### Biaxial strain in the (001) plane at which InBP2 (P-4m2) attains the wanted band gap

The biaxial strain in the (001) plane at which the band gap of InBP2 (P-4m2) reaches 0.407 eV within 0.007 eV is sought. It is determined by PBE calculations with GPAW. Calculations can be carried out only at 0, +1, +2 and +3 %.

The first run, at 0 %, gives 0.181 eV. With the end of the range already tried and found too low, the remaining settings all lay on one side. Of these, +2 % was chosen next. It gave 0.407 eV. This result lies within the tolerance of the target value, so no further runs were made.